Band gap across crystals of four elements: a search for a target value

Which of 12 crystals of four elements has a band gap of 1.02 eV, within 0.10 eV? We calculate the band gap candidate by candidate with PBEsol in SIESTA 5.4.2. The structures come from a prior relaxation with PBE. Each candidate comes with a known mean atomic mass, as listed here:

```
candidate    structure  mean atomic mass (u)
Ba2FeNiO6       P4/mmm                  48.5
Al3Ga3In2N8         Pm                  39.5
Si2GeCO8            C2                  22.4
HfTiSi2Ge2        F222                  71.3
Al2Ga2SiO8        C2/m                  26.9
SrMgSO             R3m                  40.0
Sr2ZrSnO6         I4/m                  48.1
TaAlCoCu          P4mm                  82.6
YSc2AlN4          C2/m                  32.7
LaYAl2O6         P-3m1                  37.8
ZrHfGe2O8          I-4                  45.2
MnFeCo5Pt         Pmmm                  75.1
```

Among crystals of four elements, a higher mean atomic mass has mostly gone together with a smaller band gap in earlier results, and the search makes use of this.

For LaYAl2O6, the first candidate, we obtain a band gap of 3.27 eV.

The result lies above the target. We move to a higher mean atomic mass and choose HfTiSi2Ge2 (71.3 u), which yields 0.00 eV.

To raise the result, we pick Ba2FeNiO6, whose mean atomic mass is lower at 48.5 u. The calculation gives 0.00 eV.

Since the result is too low, we go to a lower mean atomic mass: Al3Ga3In2N8, at 39.5 u, gives 1.04 eV.

For Al3Ga3In2N8 the value is 1.04 eV, close enough to 1.02 eV. The search takes four runs.